**Picking one of the crystals that contain scandium by its formation energy**

Our task is to find a crystal. It should have a formation energy of -0.57 eV/atom, within 0.08 eV/atom. The candidates are 9 crystals that contain scandium, and we calculate them one by one with r2SCAN in the unnamed code. Earlier calculations give the volume per atom of each candidate. The table below lists these values.

| candidate | structure | volume per atom (Å³) |
|---|---|---|
| Sc2Al3Ga | R-3m | 17.689 |
| LiScO2 | R-3m | 12.468 |
| ScAsO4 | I4_1/amd | 11.531 |
| Sc2Al3Pd3 | P-4m2 | 16.433 |
| ScAlInN3 | P-3m1 | 10.762 |
| NaScZn4As4 | P2/m | 19.500 |
| ScAu7Pt | Imm2 | 17.424 |
| YSc2Cu3O6 | C2/m | 13.540 |
| ScTaPb2O6 | Amm2 | 13.822 |

The volume per atom is a good guide here. For crystals that contain scandium, earlier results show that a larger volume per atom mostly means a higher formation energy. We choose candidates with this in mind.

Let us begin with LiScO2. Its formation energy is -3.08 eV/atom.

The target is higher than this. We move to a crystal with a larger volume per atom. That is NaScZn4As4, at 19.500 Å³. The result is -0.61 eV/atom.

So this crystal matches the target of -0.57 eV/atom. We can stop the search now.